The question is at which strain along [110] under uniaxial stress the minimum direct gap of Ta2ZnO6 (P4_2/mnm) comes to 2.780 eV, within 0.005 eV. It was answered by calculations with PBE using CP2K. Calculations can be performed only at the following settings: -2.4, -1.6, -0.8 and 0 %.

A first run was made at 0 % and gave 2.817 eV. Since the first run, at the outermost setting, gave too high a value, only one direction was left open. Accordingly, -0.8 % was examined next, and 2.783 eV was obtained. With this, the target was reached to within the tolerance after two runs in total.